Looking among crystals that contain beryllium for a given band gap

The question is which of 9 crystals that contain beryllium has a band gap of 10.326 eV, within 0.300 eV. We calculate the band gap one candidate at a time, with r2SCANh in VASP. For the structures themselves we relied on a previous relaxation with r2SCAN.

The table below lists the known mean atomic mass of each candidate.

| candidate | structure | mean atomic mass (u) |
|---|---|---|
| Be2GeSnAs4 | I-4 | 64 |
| BeSeO4 | I-4 | 25 |
| BeSe | zinc blende | 44 |
| BeTeO4 | I-4 | 33 |
| BeO | rock salt | 13 |
| Be2GeSnSb4 | I-4 | 87 |
| LiBeSb | P6_3mc | 46 |
| BeSO4 | I-4 | 18 |
| BeCdSe2 | P-4m2 | 70 |

Among crystals that contain beryllium, a higher mean atomic mass has mostly gone with a smaller band gap in earlier results. We use this to decide which candidate to try.

Our first choice is LiBeSb. The result is 1.494 eV. The result falls short of the target. Next comes BeO, with a lower mean atomic mass of 13 u, and it gives 10.395 eV. That matches the target of 10.326 eV, so this crystal is the one sought.